## Adjustment of pressure to reach a target maximum atomic spin moment in VMnSbAs (P3m1)

The search concerns VMnSbAs (P3m1) and asks which pressure brings its maximum atomic spin moment to 3.15 μB, within 0.01 μB. The answer is obtained from r2SCAN calculations in VASP. All calculations used structures that had previously been relaxed with PBEsol. Calculations are available only at 0, 2, 4 and 6 GPa.

A first calculation at 0 GPa yields 3.27 μB. A value that is too high at the very edge of the range leaves only one direction open. Accordingly, 4 GPa is tried next, with a result of 3.15 μB. The result meets the target of 3.15 μB within the tolerance, so the search stops after two runs.